# Finding the pressure that gives BaCaCu2O4 (Amm2) the wanted lattice parameter b

The goal is a lattice parameter b of 3.7387 Å for BaCaCu2O4 (Amm2), within 0.0100 Å. We vary the pressure and calculate each setting with PBE in VASP 6.6.1. We pick the answer from 0, 2, 4 and 8 GPa, because those are the only settings we can run.

Starting at 2 GPa, we obtain 3.6779 Å. So far the result is too low. We know that pressure usually shortens the lattice parameters, so the next run uses 0 GPa and gives 3.7377 Å. With this result inside the tolerance, the search is complete.